**Matching a target mean nearest-neighbour distance among crystals of space group Pc that contain nitrogen**

Among 9 crystals of space group Pc that contain nitrogen, which one reaches a mean nearest-neighbour distance of 1.9663 Å, within 0.0100 Å? Calculations with PET-OMAD-S in UPET go through them one at a time.

The mean atomic mass of each candidate is already known and is listed below.

| candidate | mean atomic mass (u) |
|---|---|
| Os2P2NCl | 82.0 |
| Ta2PN2Cl | 76.1 |
| Mg2GeSnN4 | 37.0 |
| MgZnSi2N4 | 25.2 |
| Mg2SiSnN4 | 31.4 |
| Zn2SiGeN4 | 35.9 |
| Zn2SiSnN4 | 41.7 |
| Mg2SiGeN4 | 25.7 |
| TaNbN2 | 75.5 |

In earlier results for crystals of space group Pc that contain nitrogen, a larger mean nearest-neighbour distance mostly came with a higher mean atomic mass, so the mean atomic mass serves as a guide.

1. The first candidate is Zn2SiGeN4, with a mean nearest-neighbour distance of 1.8452 Å.
2. Since the value falls short, we turn to Mg2GeSnN4, with a higher mean atomic mass of 37.0 u. The result is 1.9670 Å.

This crystal fits the target, and the search ends here.